Which of the crystals of three elements has the target formation energy?

This search covers 12 crystals of three elements. The goal is a formation energy of -0.490 eV/atom within 0.070 eV/atom, and we calculate candidates one at a time using PBE in SIESTA.

For each candidate, the volume per atom from earlier calculations is as follows.

| candidate | structure | volume per atom (Å³) |
|---|---|---|
| InCuSe2 | I-42d | 25.87 |
| Al4SbP3 | Amm2 | 23.28 |
| NiPtSi2 | P4mm | 13.36 |
| Ag3AsSe3 | R3c | 24.70 |
| AgWO3 | cubic perovskite | 12.25 |
| TaMoN2 | Pnnm | 10.53 |
| CuAu2Sn3 | R-3c | 22.45 |
| GaBP2 | P-4m2 | 16.17 |
| Zr3Cu4Pb2 | P-62m | 18.75 |
| Ti2Pb3O7 | I4/mmm | 13.76 |
| Li2CO3 | C2/m | 9.08 |
| Al2NiCu | P3m1 | 13.55 |

In earlier results for crystals of three elements, the ones whose volume per atom is larger mostly have a formation energy that is higher, so the volume per atom is a useful guide here. The first candidate is InCuSe2, and its formation energy comes out as -0.412 eV/atom. Being too high, this points towards a smaller volume per atom. The candidate Al4SbP3, with a volume per atom of 23.28 Å³, gives -0.459 eV/atom. This is the crystal we were looking for, so the search stops here.